Which of 10 crystals of space group P4/mmm that contain oxygen has an elastic constant C33 of 263 GPa, within 7 GPa? To answer this, candidates are calculated one after another using MACE-MPA-0 in MACE 0.3.16.

The candidates and their formation energy, as obtained in earlier calculations, are tabulated below.

```
candidate   formation energy (eV/atom)
Ba2GePbO6                       -2.008
Sr3Zr2SnO9                      -3.013
RuPbSO2                         -0.593
SrSn2PbO6                       -1.924
Ba3HfSn2O9                      -2.730
Ba2LuTaO6                       -3.271
Ba2NbRuO6                       -2.454
NaLaTi2O6                       -3.194
ZrPbSeO2                        -1.924
Na2NbSbO6                       -2.110
```

Among crystals of space group P4/mmm that contain oxygen, a higher formation energy has mostly gone with a lower elastic constant C33 in earlier results. This trend is used to choose which candidate to try.

First to be calculated is Ba2NbRuO6, with an elastic constant C33 of 220 GPa.

This is too low, so a crystal with a lower formation energy comes next: Ba3HfSn2O9, whose formation energy is -2.730 eV/atom. It gives 264 GPa.

The result is within tolerance of the target, which identifies this as the crystal sought.